### V2O5 (single layer): reaching a set mean nearest-neighbour distance by adjusting biaxial strain in its plane

The aim of this search is the biaxial strain in its plane that brings the mean nearest-neighbour distance of V2O5 (single layer) to 1.700 Å within 0.001 Å. All runs use PET-OMAD-S in UPET. I can only run calculations at the following settings: -0.75, 0, +0.75 and +1.5 %.

My first calculation was at 0 %. The result is 1.693 Å.

The value so far was too low. Since stretching a crystal usually moves its atoms apart, I moved to +1.5 %, on the side this points to, and obtained 1.700 Å.

This meets the target within the tolerance, so I concluded the search after two runs.